We look for the biaxial strain in the (0001) plane at which NbCo6W (P-6m2) has an in-plane stress of 11.9 GPa. A deviation of up to 1.0 GPa is accepted. Each run is a PBEsol calculation with VASP. Runs can be done at -2.4, -1.2, +1.2 and +2.4 % and nowhere else. Any answer has to come from one of these settings.

The search begins at −2.4 %, with a result of −15.9 GPa. The search stands at a value that is too low. It is known that more stretching needs more tensile stress. Following that, the next setting is +1.2 %. It gives 6.5 GPa. The last two runs suggest, by a straight line, a setting of about +2.1 %. The closest we can use is +2.4 %. It gives 12.3 GPa. That is close enough to 11.9 GPa. We stop after three runs.

The runs above are summed up in the next table. Rows follow the order of the runs.

```
strain (%)  in-plane stress (GPa)
−2.4                        −15.9
1.2                           6.5
2.4                          12.3
```